**Searching crystals that contain iodine for a set minimum direct gap**

We searched 9 crystals that contain iodine for a minimum direct gap of 1.087 eV within 0.040 eV, running optB88-vdW in VASP on one candidate at a time. Each candidate's mean nearest-neighbour distance, taken from earlier calculations, is given in the table.

```
candidate          mean nearest-neighbour distance (Å)
CdI2 (R-3m)                                     3.0272
Ca2PI (R-3m)                                    2.9749
CuI (R3m)                                       2.6231
TlI (Cmcm)                                      3.3601
TlI (rock salt)                                 3.5053
CuI (zinc blende)                               2.6265
Cu4ICl3 (P-43m)                                 2.3896
CuI (P4/nmm)                                    2.6804
LiI (wurtzite)                                  2.7634
```

We relied on a trend seen earlier for crystals that contain iodine, where those with a larger mean nearest-neighbour distance mostly also had a larger minimum direct gap.

The first candidate was Cu4ICl3, with a minimum direct gap of 0.632 eV. This was too low, so the next candidate had a larger mean nearest-neighbour distance: CuI (R3m), at 2.6231 Å. It gave 1.125 eV. With this result the crystal was identified, and the search was complete.